Finding the pressure that gives PI5 (P4/nmm) a set lattice parameter a

The task: find the pressure that gives PI5 (P4/nmm) a lattice parameter a of 8.20 Å, within 0.02 Å. We calculate with r2SCAN+D3(BJ) in VASP. Only a fixed set of settings is available: 0, 2, 4 and 8 GPa.

The search starts at 0 GPa, with a result of 8.33 Å. Our current result is too high. Because pressure usually shortens the lattice parameters, we choose 2 GPa next. That run gives 8.19 Å.

This is close enough. We end the search here. We interpolate between the runs. Exactly 8.20 Å comes at about 1.86 GPa.